**Finding a target formation energy among crystals of four elements**

Calculations in VASP 6.6.1 with PBEsol give the formation energy of one candidate at a time. The search covers 12 crystals of four elements. The target is -0.87 eV/atom, within 0.08 eV/atom.

Earlier calculations give the volume per atom of each candidate. The table lists them.

```
candidate            volume per atom (Å³)
YBiH2O4 (Pm)                        11.60
ZnGa4As4S (R3m)                     22.07
ZrHfVN3 (I4mm)                      10.78
LiIn2AgS4 (I-4)                     23.12
K4AuPd3Pb4 (C222)                   25.65
LuTaPb2O6 (P4/mmm)                  14.15
Hf2Cr3CN4 (R-3m)                     9.83
Cu4Ag2AuSn (P3m1)                   15.31
ScGa2InS6 (R3)                      19.62
AlIn2Sb2N (Imm2)                    24.43
Ga3SbAsP (P3m1)                     23.68
Hf2Co4SiGe (P4/mmm)                 12.83
```

For crystals of four elements, earlier results help. When the volume per atom is larger, the formation energy is mostly higher as well. The choice follows this trend. The first candidate is AlIn2Sb2N. Its formation energy comes out at -0.05 eV/atom. That is too high. So a crystal with a smaller volume per atom comes next: Cu4Ag2AuSn, whose volume per atom is 15.31 Å³. It gives 0.17 eV/atom. For Cu4Ag2AuSn, the value went the wrong way. So volume per atom alone does not decide the result. We continue. Since the value is too high, we move to a crystal with a smaller volume per atom, namely Hf2Cr3CN4 at 9.83 Å³. Its result is -0.86 eV/atom. Close enough. This is the crystal with a result near -0.87 eV/atom, and no more candidates are needed.